The aim here is to find the share of N replaced by O that gives ScAlIn2N4 (Pm) a lattice parameter c of 5.8853 Å, within 0.0030 Å. All runs use PET-OMAD-S+D3(BJ), in UPET. Values can be obtained at 0, 6.25, 12.5 and 25 %, but not in between.

The first run, at 12.5 %, gives 5.8512 Å.

This is below the target. A second run, at 25 %, is needed to find the direction. It gives 5.8260 Å.

The result is further from the target than before. The search turns to 0 %, on the other side. It gives 5.8847 Å.

The result is close enough to the target. The search took three runs.